## Searching among crystals of the CdI2 type for a target lattice parameter c

Which of 14 crystals of the CdI2 type has a lattice parameter c of 6.198 Å, within 0.050 Å? To answer this, candidates are calculated one after another with rev-vdW-DF2 in VASP. The following table gives the known mean atomic mass of each candidate.

```
candidate,mean atomic mass (u)
ZrSe2,83
TiSe2,69
SnSe2,92
WSe2,114
FeTe2,104
CrSe2,70
HfSe2,112
GeSe2,77
CrS2,39
CdI2,122
NiCl2,43
MnBr2,72
BaGe2,94
ZrTe2,115
```

The next candidate was chosen using a trend from earlier results for crystals of the CdI2 type: a higher mean atomic mass mostly goes with a larger lattice parameter c.

1. Starting with TiSe2, the calculated lattice parameter c is 5.984 Å.
2. Because this is too low, we move to a higher mean atomic mass and calculate GeSe2, whose mean atomic mass is 77 u. This gives 6.053 Å.
3. A straight line through the last two results puts the target at a mean atomic mass of about 94 u. Of the remaining candidates, BaGe2 comes nearest (94 u), and it gives 5.288 Å.
4. The result of BaGe2 goes against the rule of thumb and lies further from the target, so the mean atomic mass does not explain everything. The search continues. Since the value is too low, the next candidate is CdI2, with a higher mean atomic mass of 122 u. Its result is 6.846 Å.
5. The last two results give a linear estimate of about 110 u for the mean atomic mass. Among the candidates left, HfSe2 is closest with 112 u, and its result is 6.166 Å.

The search stopped here, since this crystal gives the required value within the tolerance.